Target: a shear modulus of 58.22 GPa, within 8.00 GPa. Candidates: 11 crystals of two elements. Method: WC in Quantum ESPRESSO, one calculation at a time.

Earlier calculations give the mean nearest-neighbour distance of each candidate:

| candidate | mean nearest-neighbour distance (Å) |
|---|---|
| NbC (rock salt) | 2.2289 |
| YP (rock salt) | 2.8020 |
| YN (rock salt) | 2.4313 |
| HgTe (zinc blende) | 2.8311 |
| TaC (rock salt) | 2.2246 |
| ScS (rock salt) | 2.5776 |
| SiO2 (P3_121) | 1.6224 |
| ZnIn2 (fluorite) | 2.8189 |
| TiPd3 (Cu3Au type) | 2.7417 |
| VC (rock salt) | 2.0626 |
| MgSc (CsCl type) | 3.0937 |

Earlier data on crystals of two elements help here. Those with a larger mean nearest-neighbour distance tend to have a lower shear modulus. So the mean nearest-neighbour distance points to the next candidate.

The search begins with ZnIn2, whose shear modulus is 13.37 GPa.

The value falls short. The choice moves to a smaller mean nearest-neighbour distance: TiPd3, at 2.7417 Å. It gives 100.74 GPa.

The last result is too high. So a crystal with a larger mean nearest-neighbour distance is next: YP, with 2.8020 Å. It gives 62.24 GPa.

The result is within the tolerance. The search ends with this crystal.